## Screening antimony interstitials by defect formation energy

The question here is which of 9 antimony interstitials has a defect formation energy of 1.629 eV, within 0.030 eV. The defect formation energy is calculated one candidate at a time with PBE+D3(BJ) in VASP.

The table below lists the maximum shift of a host atom of each candidate, taken from earlier calculations.

| candidate | crystal structure | defect | max. shift of a host atom (Å) |
|---|---|---|---|
| Sb4Te5Se | R-3m | Sb interstitial, cell of 31 atoms | 0.37 |
| Sb2TeSe2 | R3m | Sb interstitial, +2% biaxial strain in the (0001) plane, cell of 36 atoms | 1.20 |
| ScSb3Te2Se4 | R3m | Sb interstitial, cell of 31 atoms | 0.36 |
| Sb4Te3Se3 | C2/m | Sb interstitial, cell of 31 atoms | 1.21 |
| Sb4Te5S | P1 | Sb interstitial, cell of 31 atoms | 2.67 |
| InSbTe3 | R3m | Sb interstitial, cell of 36 atoms | 0.45 |
| Sb2Te3 | Pnma | Sb interstitial, cell of 41 atoms | 0.60 |
| BiSb3Se6 | R3m | Sb interstitial, cell of 31 atoms | 0.97 |
| BiSb3Te6 | Cm | Sb interstitial, cell of 31 atoms | 0.72 |

Among antimony interstitials, the defect formation energy has mostly been found to decrease as the maximum shift of a host atom becomes larger in earlier results, so this helped decide which candidate to try next.

For the first candidate, the Sb interstitial in Sb4Te5Se, the calculated defect formation energy is 2.324 eV.

This is too high, so the next candidate has a larger maximum shift of a host atom: the Sb interstitial in Sb4Te3Se3, with 1.21 Å. It gives 1.620 eV.

This result is close enough to the target of 1.629 eV, so the search ends with this crystal after two runs.